To find which of 8 crystals of space group Cm reaches a density of states near the Fermi level of 0.25 states/eV per atom within 0.01 states/eV per atom, the candidates are calculated one by one with PBEsol in CP2K. Structural relaxation had already been done with r2SCAN, and the calculations use those structures. Already known for all candidates, the mean atomic mass is collected in the table below.

| candidate | mean atomic mass (u) |
|---|---|
| Hf2NbVN4 | 69.6 |
| Al3SbPN | 41.3 |
| Si3SnC4 | 31.4 |
| CdCu2SiSeO3 | 49.3 |
| TaWMo3 | 130.5 |
| TiW2Si3 | 83.3 |
| Ta2W3N5 | 98.3 |
| TaSi3C4 | 39.2 |

The choice of the next candidate draws on earlier results for crystals of space group Cm: there, a higher mean atomic mass mostly accompanies a higher density of states near the Fermi level. The first candidate is TaWMo3, with a density of states near the Fermi level of 0.47 states/eV per atom. To bring the value down, the next candidate is Hf2NbVN4, whose mean atomic mass is lower at 69.6 u. The result is 0.25 states/eV per atom. This crystal is therefore the one that was sought.